Exercise: at which share of Bi replaced by Sb does the volume per atom of AlNi2Bi (Pmn2_1) reach 14.69 Å³, within 0.05 Å³? We answer this with calculations using LDA in VASP. The runs can be done at 0, 25, 50, 75 and 100 %. No other settings are possible.

We start at 0 %. The result is 14.98 Å³. Step 2. The value from the first run is too high. That run used an end setting, so all remaining settings lie on one side of it. We take 25 % next. The result is 14.68 Å³. This meets the target of 14.69 Å³ within the tolerance. The search took two runs. The exact target of 14.69 Å³ would lie at about 24.2 %, by interpolation between the runs.